Tuning the maximum zone-centre phonon frequency without LO shift of Li2AuP (P6_3/mmc) by biaxial strain in the (0001) plane

Goal: a maximum zone-centre phonon frequency without LO shift of 390.93 cm⁻¹ for Li2AuP (P6_3/mmc), within 0.60 cm⁻¹, by choice of biaxial strain in the (0001) plane. The runs are done with MACE-MPA-0 in MACE. The calculations can be set up for the following settings and no others: -1.2, 0, +1.2 and +2.4 %.

The search begins at 0 %, with a result of 386.93 cm⁻¹. Since the value is too low and the direction is unknown, we try -1.2 %. This gives 383.42 cm⁻¹. A straight line through the last two runs reaches the target at about +1.4 %. The nearest available setting is +1.2 %, which gives 390.85 cm⁻¹. This falls within the tolerance. The search is complete after three runs.